Locating the biaxial strain in the (0001) plane at which LuGaO3 (P3m1) attains a target mean nearest-neighbour distance

This search seeks the biaxial strain in the (0001) plane for which LuGaO3 (P3m1) has a mean nearest-neighbour distance of 1.971 Å, with a tolerance of 0.002 Å. Each run is a MACE-MPA-0+D3(BJ) calculation performed in MACE 0.3.16. Calculations are available only at the following settings: -3.6, -2.4, -1.2 and 0 %.

The search begins at 0 %, where the result is 1.985 Å.

So far the value is too high. It is known that stretching a crystal usually moves its atoms apart. The search therefore moves to −1.2 %, and the result is 1.975 Å.

Although the change was in the right direction, the target was not reached. Continuing to −3.6 % yields 1.954 Å.

The results at −3.6 % and −1.2 % enclose the target. The intermediate setting −2.4 % is therefore tried, with the result 1.964 Å.

The settings −2.4 % and −1.2 % are neighbours, and the target of 1.971 Å lies between their results, but neither result is within the tolerance. The closer of the two is −1.2 %, with 1.975 Å. A linear interpolation between them reaches the target at about −1.6 %.